Finding the biaxial strain in the (001) plane that gives Sn4Pb2Se3S3 (P2/m) a chosen in-plane stress

At what biaxial strain in the (001) plane does the in-plane stress of Sn4Pb2Se3S3 (P2/m) come to 0.573 GPa, within 0.100 GPa? Calculations with PBEsol in VASP answer this. The available settings are limited to -1.6, -0.8, +0.8 and +1.6 %.

Our first try is at -0.8 %, which gives -0.655 GPa. Our current value is too low, and more stretching needs more tensile stress. The search therefore moves to +0.8 %, which gives 0.628 GPa. This lies within the tolerance around the target of 0.573 GPa, and the search stops after two runs.